The question is at which biaxial strain in the (0001) plane the effective electron mass of Al3Ga5Se6S2 (P3m1) reaches 0.178 mₑ, within 0.007 mₑ. Calculations with PBE+D3(BJ) in GPAW 26.7.0 are used to answer it. No settings other than -1, 0, +1 and +2 % could be computed in this series.

At 0 %, the result was 0.609 mₑ. As the value is too high and the direction is not yet known, a second point was calculated at +1 %. The result was 0.193 mₑ. The result moved towards the target without reaching it. A run further on, at +2 %, gave 0.175 mₑ. The result agrees with the target of 0.178 mₑ within the tolerance, so no further runs are needed. The search took three runs. For a result of exactly 0.178 mₑ, interpolation between the runs indicates about +1.83 %.